The question here is which of 10 crystals that contain gallium has a mean nearest-neighbour distance of 2.762 Å, within 0.030 Å. We calculate the mean nearest-neighbour distance one candidate at a time, with RPBE+D3 in GPAW 26.7.0. Each candidate's mean atomic mass is available from the outset and is listed below.

| candidate | structure | mean atomic mass (u) |
|---|---|---|
| GaSe | P6_3/mmc | 74 |
| AlGa2BP4 | Pm | 38 |
| GaN | zinc blende | 42 |
| GaP | zinc blende | 50 |
| AlGa2SbAs2N2 | P3m1 | 58 |
| GaInSb2 | P-4m2 | 107 |
| GaSe | rock salt | 74 |
| GaSe | zinc blende | 74 |
| GaP | wurtzite | 50 |
| AlGaSe3 | Cc | 67 |

For crystals that contain gallium, earlier calculations suggest that mean atomic mass and mean nearest-neighbour distance tend to rise together. The choice of the next candidate follows this trend.

To begin, we calculate GaN and obtain 1.988 Å.

Too low, so we pick a candidate with a higher mean atomic mass. GaInSb2 has 107 u and gives 2.736 Å.

This crystal meets the target within the tolerance. The search took two runs in total.